**A crystal with the wanted minimum direct gap among crystals that contain phosphorus**

Target: a minimum direct gap of 1.275 eV, within 0.080 eV, among 13 crystals that contain phosphorus. Each candidate is calculated separately with r2SCAN in GPAW.

Earlier calculations give the mean nearest-neighbour distance of every candidate, listed below.

```
candidate      structure  mean nearest-neighbour distance (Å)
In3SbP2            I-4m2                               2.6173
Ga2AsP               R3m                               2.3948
AlInP2               R3m                               2.4126
Sr3P4               Fdd2                               2.5903
Ga5InAs3P3          P3m1                               2.4120
NaZnP       half-Heusler                               2.6319
K3P             P6_3/mmc                               3.2930
B3AsP2              P3m1                               1.9748
ZnAlPSe              R3m                               2.3702
NaPSe2              C2/m                               2.4482
Al3Ga3As5P          P3m1                               2.4363
Al5AsP4               Cm                               2.3803
CaZn2P2            P-3m1                               2.5204
```

Among crystals that contain phosphorus, a larger mean nearest-neighbour distance has mostly gone with a smaller minimum direct gap in earlier results, so the search uses that as a guide. First candidate: AlInP2. Its minimum direct gap comes out at 2.087 eV. That's too high, so next is a crystal with a larger mean nearest-neighbour distance: NaZnP, at 2.6319 Å. It gives 1.060 eV. A straight line through the last two results puts the target at a mean nearest-neighbour distance of about 2.5860 Å. Among the remaining candidates, Sr3P4 comes nearest, at 2.5903 Å. It gives 1.273 eV. That matches the target of 1.275 eV, and the search is done after three runs.